### A net spin moment per atom target and a screen of crystals of space group I4/mmm that contain silver

Here the task is to pick, out of 10 crystals of space group I4/mmm that contain silver, one whose net spin moment per atom is 0.997 μB, within 0.040 μB. Each candidate is run separately with PBE in VASP. The table below lists the volume per atom of each candidate, as known from earlier calculations.

```json
[
  {"candidate": "Co3Ag", "volume per atom (Å³)": 12.60},
  {"candidate": "PrAg2Si2", "volume per atom (Å³)": 19.45},
  {"candidate": "MnAl4Ag", "volume per atom (Å³)": 17.61},
  {"candidate": "V3Ag4Si6", "volume per atom (Å³)": 15.23},
  {"candidate": "V2AgPd2Sb4", "volume per atom (Å³)": 21.62},
  {"candidate": "TmAg2B2C", "volume per atom (Å³)": 14.03},
  {"candidate": "MnNi4Ag3", "volume per atom (Å³)": 13.76},
  {"candidate": "Ta4Al3Co8Ag", "volume per atom (Å³)": 13.34},
  {"candidate": "CoAgAu2", "volume per atom (Å³)": 16.46},
  {"candidate": "Co2NiAg", "volume per atom (Å³)": 12.62}
]
```

For crystals of space group I4/mmm that contain silver, earlier results suggest that a larger volume per atom usually comes with a smaller net spin moment per atom, so the choice follows that trend.

For MnAl4Ag, the first candidate, the calculation gives 0.189 μB.

To bring the value up, Co3Ag is next, as its volume per atom is smaller (12.60 Å³). The result is 1.297 μB.

Drawing a straight line through the last two points, the target sits near a volume per atom of 13.96 Å³. The closest remaining candidate is TmAg2B2C at 14.03 Å³, which gives 0.227 μB.

Based on a straight line through the previous two results, a volume per atom of about 13.00 Å³ should do it. That makes Ta4Al3Co8Ag (13.34 Å³) the best choice left, and it gives 0.316 μB.

Too low. Moving to a smaller volume per atom, the next candidate is Co2NiAg at 12.62 Å³, giving 1.005 μB.

It falls within the tolerance, so the crystal has been found.